# Tuning the strain normal to the plane of ZnCoSiO4 (Imma) by biaxial strain in the (100) plane

At which biaxial strain in the (100) plane does ZnCoSiO4 (Imma) have a strain normal to the plane of 1.60 %? Tolerance 0.10 %. Runs use rigid-ion Morse in LAMMPS. The available settings are -2, -1, +1 and +2 %. Nothing in between can be run.

Initial setting +2 %. Got -1.28 %.

The result is too low. From physics, a crystal that is stretched in a plane usually gets thinner across it. So the search goes to -1 %. It gives 0.74 %.

From a straight line through the last two results: about -2.3 %. Nearest setting, -2 %, gives 1.56 %.

The result is within the tolerance. The search is finished after three runs.